### Finding the right biaxial strain in the (001) plane for the minimum direct gap of AlIn3N4 (Pc)

We looked for the biaxial strain in the (001) plane that brings the minimum direct gap of AlIn3N4 (Pc) to 0.43 eV, with a tolerance of 0.01 eV, using PBEsol in Quantum ESPRESSO. The calculations could be done at -1, 0, +1 and +2 % only.

At +2 %, the result is 0.22 eV.

The value from the first run, at the extreme setting, was too low. With only one direction left to go, we moved on to 0 %. This run gave 0.43 eV.

We stopped here, since this result is within the tolerance. In total the search took two runs.